## Target band gap of AlGa2BN4 (Pm): scan over biaxial strain in the (001) plane

The question was at which biaxial strain in the (001) plane the band gap of AlGa2BN4 (Pm) would come to 2.481 eV, with a tolerance of 0.020 eV. Calculations with PBE in GPAW were used to answer it. The crystal structures had been relaxed beforehand with PBEsol. Calculations were possible only at -3, -2, -1 and 0 %, so the search was restricted to these settings.

Starting at 0 %, the calculation returned 2.602 eV. The first result, obtained at the end of the available range, was too high. Only one direction was left to search, and −2 % was tried next. It gave 2.304 eV.

The last two runs, joined by a straight line, pointed to about −0.8 %. The next run was therefore made at −1 %, the nearest available setting, and gave 2.469 eV. This was within the tolerance, and the search ended there.